Screening crystals of space group Amm2 that contain silicon for a given density of states near the Fermi level

We search 8 crystals of space group Amm2 that contain silicon for a density of states near the Fermi level of 1.03 states/eV per atom, within 0.03 states/eV per atom, calculating one candidate at a time with TPSS in VASP 6.6.1. The structures used here had first been relaxed with r2SCAN.

The table below gives the known mean atomic mass of every candidate.

| candidate | mean atomic mass (u) |
|---|---|
| PdPtSi | 109.9 |
| PdWMoSi3 | 78.4 |
| PtWMoSi3 | 93.2 |
| La2SiGe | 94.6 |
| La2InSi | 105.2 |
| WMoSi3Ge | 72.8 |
| Mo2Si3Ge | 58.1 |
| TiWMoSi3 | 68.7 |

The choice of candidate follows a pattern seen earlier for crystals of space group Amm2 that contain silicon. Where the mean atomic mass is higher, the density of states near the Fermi level is mostly higher as well.

First comes PdWMoSi3, whose density of states near the Fermi level is 0.74 states/eV per atom.

Too low. The next candidate should have a higher mean atomic mass, so we take La2SiGe (94.6 u). Its result is 0.88 states/eV per atom.

The result is below the target. We turn to La2InSi, whose mean atomic mass is higher at 105.2 u, and obtain 1.02 states/eV per atom.

The search stops here, since this crystal meets the requirement. It took three runs.